For Ga8Se7S (P3m1), the biaxial strain in the (0001) plane is sought at which the minimum direct gap equals 0.8 eV within a tolerance of 0.1 eV. The calculations are done with PBE+D3(BJ) in VASP. The settings for which runs can be made are limited to -3.6, -2.4, -1.2 and 0 %. Values between or beyond these cannot be calculated.

The search begins at −2.4 %, where the result is 1.4 eV. As the value exceeds the target and one point gives no direction, a second calculation is carried out at −1.2 %. It yields 1.1 eV.

The straight line through the two most recent results meets the target at roughly 0.0 %. At 0 %, the nearest setting available, the result is 0.8 eV. This is within the tolerance, and the search ends here.